We want the in-plane stress of Ca2Mg2ScHfGe4 (Amm2) to equal −1.4 GPa, within 0.2 GPa. The setting we vary is the biaxial strain in the (001) plane. Each run is a PBEsol calculation in GPAW 26.7.0. Only the following settings can be chosen for a run: -1.6, -0.8, +0.8 and +1.6 %.

Let us start with +1.6 %. The result is 2.4 GPa. The current value is too high. Here the physics helps, since more stretching needs more tensile stress. The next setting is therefore −0.8 %. It gives −1.3 GPa. This is within the tolerance. So the search stops here.